Setting the strain normal to the plane of GePb4C3 (P-4m2) by biaxial strain in the (001) plane

Which biaxial strain in the (001) plane gives GePb4C3 (P-4m2) a strain normal to the plane of 1.608 %? A deviation of up to 0.400 % is accepted. The strain normal to the plane is calculated with revPBE+D3(BJ) in CP2K. Only -3, -1.5, +1.5 and +3 % are open to calculation.

We start at +3 % and get -3.917 %.
Current value: too low. Because a crystal that is stretched in a plane usually gets thinner across it, we move to +1.5 %. Result: -1.948 %.
The linear estimate from the last two runs is about -1.2 %. We take -1.5 %, the nearest available, and obtain 1.761 %.
Close enough to the target of 1.608 %. The search ends after three runs.

Below is every run so far, listed in order of execution.

| strain (%) | normal strain (%) |
|---|---|
| 3 | -3.917 |
| 1.5 | -1.948 |
| -1.5 | 1.761 |